**Finding the strain along [001] under uniaxial stress at which KLiTe2H2 (Pm) reaches a target transverse strain**

The aim is to find the strain along [001] under uniaxial stress at which the transverse strain of KLiTe2H2 (Pm) equals −0.193 % to within 0.030 %. I use PBE calculations carried out with VASP. Calculations were feasible at -1.6, -0.8, +0.8 and +1.6 % and at no other setting.

My first run, at −0.8 %, gives 0.164 %. At this point my result was too high. It is known that a crystal that is stretched in one direction usually shrinks across it, so the next setting I chose was +0.8 %, and it yielded −0.181 %. This matches the target of −0.193 % within the tolerance, so I stopped the search after two runs.